## Screening crystals of space group Cmcm for a target band gap on the k-point mesh

Among 13 crystals of space group Cmcm, which one has a band gap on the k-point mesh of 4.0 eV, to within 0.1 eV? Candidates are calculated one after the other with PBE+U in VASP. Gaps under 0.1 eV are given as zero.

The table below lists the previously calculated formation energy for each of the candidates.

<table>
<tr><th>candidate</th><th>formation energy (eV/atom)</th></tr>
<tr><td>GdNi5As3</td><td>-0.53</td></tr>
<tr><td>CsGd2CuS4</td><td>-1.87</td></tr>
<tr><td>RbK2Mn2O4</td><td>-1.72</td></tr>
<tr><td>GdGa2NiHg2</td><td>-0.22</td></tr>
<tr><td>RbCrPtF7</td><td>-2.34</td></tr>
<tr><td>Ca3NiRu2O9</td><td>-2.17</td></tr>
<tr><td>Tl2CoO4</td><td>-1.07</td></tr>
<tr><td>NaVSiO4</td><td>-2.74</td></tr>
<tr><td>Gd3Pd2Si3</td><td>-0.90</td></tr>
<tr><td>Ca3FeF8</td><td>-3.81</td></tr>
<tr><td>Rb2NiF5</td><td>-2.52</td></tr>
<tr><td>LiMn2O2F3</td><td>-2.57</td></tr>
<tr><td>EuZn10Rh2</td><td>-0.27</td></tr>
</table>

Previous calculations on crystals of space group Cmcm show a tendency for the band gap on the k-point mesh to be smaller when the formation energy is higher. This tendency informs the choice of the next candidate. The first candidate is GdGa2NiHg2, whose band gap on the k-point mesh comes out as 0.0 eV. As the result is too low, a candidate with a lower formation energy is taken next. For NaVSiO4 (-2.74 eV/atom), the calculation gives 2.2 eV. This is too low, so a crystal with a lower formation energy is chosen next: Ca3FeF8, with a formation energy of -3.81 eV/atom. It gives 4.0 eV. This crystal is therefore the one sought, and the search ends after three runs.